We determine, with PET-OMat-S in UPET, the biaxial strain in the (0001) plane at which CoRu3Mo3 (R3m) attains a volume per atom of 14.80 Å³ to within 0.04 Å³. Calculations are available only at -1.5, 0, +1.5 and +3 %.

We begin at 0 % and obtain 14.26 Å³.

Because stretching a crystal usually gives it more volume, a value that is too low points to +3 %. It gives 14.82 Å³.

This is within tolerance of the target, and no further runs are needed.